The task is to find, among 13 crystals of space group C2/m, a crystal whose effective hole mass is 0.562 mₑ within 0.030 mₑ. The calculations use r2SCAN+D3(BJ) in VASP. They are done one candidate at a time. The following table lists the band gap of the candidates. All values come from earlier calculations.

```
candidate     band gap (eV)
Zr2PtSnS8               1.0
Cs2AgAuO2               1.6
AlSe                    1.5
Pt3SnS8                 1.2
Bi2Sb4Te3Se6            0.6
Hf4TiSe10               0.3
MoSeS                   1.0
ZrHf2Se2S4              1.1
TiGeTe6                 0.4
Cd3Bi2S2Cl8             3.0
GaInS2                  1.6
ZrHf2Se6                0.7
GeAs                    0.6
```

For crystals of space group C2/m, band gap and effective hole mass tend to rise together. A larger band gap mostly means a larger effective hole mass. This trend steers the search.

1. First candidate: Pt3SnS8, with an effective hole mass of 1.097 mₑ.
2. Too high. The next choice is Hf4TiSe10, whose band gap is smaller, at 0.3 eV. Its result is 0.246 mₑ.
3. The last result is too low. So the next candidate has a larger band gap: ZrHf2Se6, at 0.7 eV. It gives 0.549 mₑ.

That crystal meets the target of 0.562 mₑ. The search ends after three runs.